At which share of C replaced by P does TaC (rock salt) reach a density of 11.0 g/cm³, within 0.2 g/cm³? We answer that by running PET-OMat-S calculations in UPET 0.3.1. The runs are limited to 0, 25, 50, 75 and 100 %, with nothing in between.

At 75 %, the result is 11.4 g/cm³.
That's too high, and from one run we can't tell which way to go, so we try 100 %. It gives 10.9 g/cm³.
That lands inside the tolerance around the target of 11.0 g/cm³, so we stop.
Between the runs, exactly 11.0 g/cm³ would fall at approximately 95.0 %, by interpolation.